## Which of the crystals that contain antimony has the Young's modulus we want

To find, among 14 crystals that contain antimony, the one with a Young's modulus of 29.3 GPa, within 4.0 GPa, I calculated the candidates one by one using SevenNet-l3i5 in SevenNet.

Each candidate's mean nearest-neighbour distance was already available from earlier calculations, and the table below lists them.

```
candidate,structure,mean nearest-neighbour distance (Å)
AlIn5Sb2As4,C222,2.65
Al2In2Sb3P,Pmm2,2.62
GaAlSb2,P4/mmm,2.87
Ge3Sb4,P31c,2.70
Al3InSb2AsP,Cm,2.53
In3Sb2As,P3m1,2.78
Ga4BiSb3,P-4m2,2.70
MgBiSbO6,P4_2nm,2.04
GaHgSbSe,R3m,2.60
GeSb2S4,R-3m,2.54
HfTiSbP,P-6m2,2.60
Al2B2SbAs3,Cm,2.23
SrCa2Sb2,P-3m1,3.22
In2SbP,R-3m,2.85
```

Among crystals that contain antimony, a larger mean nearest-neighbour distance has mostly gone with a lower Young's modulus in earlier results, which helped decide which candidate to try.

1. For In2SbP, the first one I calculated, the result was 48.3 GPa.
2. Since the result was above the target, I moved to GaAlSb2, with a larger mean nearest-neighbour distance of 2.87 Å, and got 55.5 GPa.
3. Against expectation, the value for GaAlSb2 drifted away from the target, a sign that the mean nearest-neighbour distance is not all that matters. I went on searching. Being too high, the result pointed to a crystal with a larger mean nearest-neighbour distance. That was SrCa2Sb2, at 3.22 Å, with a result of 30.7 GPa.

That matches 29.3 GPa, so this crystal is the one the search was after.